At which biaxial strain in the (100) plane does the Young's modulus of GeO2 (rutile) come to 310.24 GPa, within 2.00 GPa? The question was answered with PBEsol calculations carried out in Quantum ESPRESSO 7.5. Runs are available at 0, +1.5, +3 and +4.5 % and at no other settings, which means the setting in question can only be one of these.

The initial run is made at 0 % and gives 330.17 GPa. The first run sat at one end of the available settings, and its value came out too high. That left settings on one side only, so the search moved to +1.5 %, which gave 324.14 GPa.

From a straight line through the last two runs, the target should be reached at about +5.0 %. The next run is therefore made at +4.5 %, the nearest setting available, and gives 294.19 GPa. A straight line through the last two runs reaches the target at about +2.9 %, so the nearest available setting, +3 %, is taken next and gives 311.54 GPa. Since the value is within the tolerance, the search ends at this run, having used four runs in total.